Goal: the biaxial strain in the (0001) plane at which the mean nearest-neighbour distance of WSe2 (P6_3/mmc) reaches 2.539 Å, within 0.001 Å. Calculations with PET-OMat-S+D3(BJ) in UPET 0.3.1 answer this. At present, runs can be done only at 0, +0.75, +1.5 and +2.25 %.

The first run, at 0 %, gives 2.535 Å.

So far the result is too low, and stretching a crystal usually moves its atoms apart. The search therefore moves to +1.5 %, giving 2.545 Å.

A straight line through the last two runs reaches the target at about +0.60 %. The nearest available setting, +0.75 %, gives 2.540 Å.

That lies within tolerance of the target of 2.539 Å. The search ends after three runs.